Using PBE+D3(BJ) in GPAW 26.7.0, we calculate the electron affinity of 11 films with (11-20) faces one by one until a value of 3.6 eV, within 0.1 eV, is found. The calculations start from structures that had been relaxed with PBEsol. The band gap of each candidate is known from earlier calculations and is listed in the following table.

| candidate | crystal structure | film | band gap (eV) |
|---|---|---|---|
| RbKCl2(11-20) | R-3m | 9.0 Å | 4.4 |
| InAuTe2(11-20) | P3m1 | 9.1 Å | 0.9 |
| AlInP2(11-20) | R3m | 6.0 Å | 0.6 |
| SnC(11-20) | wurtzite | 5.3 Å, H-capped | 3.1 |
| GaAlAs2(11-20) | R3m | 14.0 Å | 0.8 |
| In2SbAs(11-20) | R3m | 8.9 Å | 0.8 |
| BeCdSeS(11-20) | R3m | 7.7 Å | 2.4 |
| AlGaSbP(11-20) | P3m1 | 4.1 Å | 1.6 |
| GaAlP2(11-20) | P3m1 | 5.8 Å | 1.2 |
| BiP(11-20) | R3m | 6.1 Å | 0.4 |
| ZnCdSeS(11-20) | R3m | 6.0 Å | 1.9 |

In films with (11-20) faces, as earlier results show, those with a larger band gap mostly have a smaller electron affinity. The search is directed accordingly. A first calculation for AlGaSbP(11-20) yields 3.8 eV. With the result above the target, we continue with BeCdSeS(11-20), whose band gap is larger at 2.4 eV. It gives 3.7 eV. With this result, the crystal sought has been found, after two runs in total.